Target: a lattice parameter b of 5.684 Å for PdPtSi2 (Pmn2_1), within 0.009 Å. Setting varied: share of Si replaced by Sb. Method: r2SCAN in VASP 6.6.1. Only the settings 0, 6.25, 12.5 and 25 % can be used here, so any value in between has to be judged from these runs.

Run 1 is at 25 % and yields 5.760 Å. Starting from an extreme setting, the first result was too high. Settings on that side are exhausted by definition, so we move inward to 12.5 %. The result there is 5.679 Å. This is acceptably close to the target of 5.684 Å, so the search is complete. By interpolation between the runs, the value would hit 5.684 Å exactly at roughly 13.27 %.